Which share of Cd replaced by Hg gives Cd4Te3Se (Cm) a Debye temperature of 156.6 K, within 2.0 K? Runs with Stillinger-Weber in LAMMPS are used to find it. Runs are available only at 25, 50, 75 and 100 %.

Starting at 25 %, the calculation gives 185.1 K. The starting setting was the most extreme one available. Its value exceeded the target. Settings on the far side do not exist, so the search moved the other way. With 50 %, the value is 170.0 K.

From a straight line through the last two runs, the target lies at about 72 %. At 75 %, the nearest setting, the result is 157.3 K. This is within the tolerance of the target, so the search stops.